Setting the band gap of NaLiNb2O6 (R3) through adjustment of the shear strain between [0001] and [11-20]

The question addressed here is which shear strain between [0001] and [11-20] gives NaLiNb2O6 (R3) a band gap of 2.983 eV, to within 0.007 eV. Runs are carried out with PBE in SIESTA 5.4.2. The set of permitted settings is limited to 0, +0.75, +1.5 and +2.25 %, and any run must use one of these.

The first run, at 0 %, gives 3.033 eV. Next is +0.75 %, which gives 2.998 eV. It was chosen because the first run, at an extreme of the range, gave a value above the target, so only one side of the range was left to search.

The last step went the right way but not far enough, so the next run is at +1.5 %, further on. It gives 2.963 eV. No setting meets the tolerance. The target of 2.983 eV lies between the results for the neighbouring settings +0.75 % and +1.5 %, but neither is close enough. The nearer is +0.75 %, at 2.998 eV. A straight line between the two results reaches the target at about +1.07 %.